Among 13 crystals of space group Cm, one with a minimum direct gap of 3.87 eV within 0.10 eV is sought. Candidates are calculated one after the other with PBEsol using ABINIT.

Earlier calculations provide the mean nearest-neighbour distance for every candidate. These values are collected below.

```json
[
  {"candidate": "GeSnTe2", "mean nearest-neighbour distance (Å)": 2.92},
  {"candidate": "BaSrTi2O6", "mean nearest-neighbour distance (Å)": 2.05},
  {"candidate": "KAgCl2", "mean nearest-neighbour distance (Å)": 2.64},
  {"candidate": "Mg2BeCdS4", "mean nearest-neighbour distance (Å)": 2.28},
  {"candidate": "ScAl3Ga2N6", "mean nearest-neighbour distance (Å)": 1.91},
  {"candidate": "Mg2ZnCdS4", "mean nearest-neighbour distance (Å)": 2.39},
  {"candidate": "ScAlGaInO6", "mean nearest-neighbour distance (Å)": 1.87},
  {"candidate": "KPH2SeO3", "mean nearest-neighbour distance (Å)": 1.53},
  {"candidate": "KPH2SO3", "mean nearest-neighbour distance (Å)": 1.50},
  {"candidate": "MgZnO2", "mean nearest-neighbour distance (Å)": 1.97},
  {"candidate": "Ga4Sb2AsP", "mean nearest-neighbour distance (Å)": 2.46},
  {"candidate": "AlIn3As2P2", "mean nearest-neighbour distance (Å)": 2.48},
  {"candidate": "Sc2GaInO6", "mean nearest-neighbour distance (Å)": 1.97}
]
```

Earlier results for crystals of space group Cm show that those with a larger mean nearest-neighbour distance mostly have a smaller minimum direct gap. This tendency guides the choice of candidates here. As the first candidate, Sc2GaInO6 is calculated, yielding a minimum direct gap of 3.49 eV. This value is too low, so a crystal with a smaller mean nearest-neighbour distance is considered next: ScAlGaInO6, whose mean nearest-neighbour distance is 1.87 Å. It gives 2.87 eV. The result for ScAlGaInO6 moved away from the target, contrary to the rule of thumb, which shows that the mean nearest-neighbour distance is not the only factor. To raise the result, a candidate with a smaller mean nearest-neighbour distance is selected, namely KPH2SeO3 (1.53 Å). It yields 3.93 eV. As this value is within the tolerance of the target, the search is concluded, and this crystal is the one sought.